Out of 12 crystals of four elements, I looked for one with an effective hole mass of 0.307 mₑ, within 0.060 mₑ. Each candidate was calculated in turn using PBE in VASP 6.6.1.

The table below lists the band gap of each candidate, taken from earlier calculations.

| candidate | structure | band gap (eV) |
|---|---|---|
| YScAlN3 | Pm | 0.7 |
| NaLi3Nb4O12 | R3 | 3.9 |
| Cd3PbSeS3 | P3m1 | 1.0 |
| Y2Sc3Al2N7 | Imm2 | 0.5 |
| Y2ScAlN4 | P2/m | 0.3 |
| La2LuAlO6 | R3 | 4.0 |
| Ba2Hf2H3N3 | P-4m2 | 1.4 |
| Mg6TeSe2S3 | P3m1 | 1.4 |
| HfSi2SnO8 | P-1 | 2.6 |
| ZrHf2SiO8 | Pmm2 | 1.7 |
| LaYSc2O6 | P-3m1 | 3.2 |
| TiZnSeC | R3m | 0.4 |

Earlier results for crystals of four elements show that those with a larger band gap mostly have a larger effective hole mass, and this was used to guide the choice of candidates.

1. The first candidate is LaYSc2O6, and its effective hole mass comes out as 1.657 mₑ.
2. Since the result is too high, I moved to Y2Sc3Al2N7, whose band gap is smaller at 0.5 eV, and this gives 0.387 mₑ.
3. A linear estimate based on the last two results suggests a band gap of about 0.3 eV. Of the remaining crystals, Y2ScAlN4 (0.3 eV) lies nearest to this, and its result is 0.347 mₑ.

This is close enough to 0.307 mₑ to meet the tolerance, so this crystal is the one that was wanted.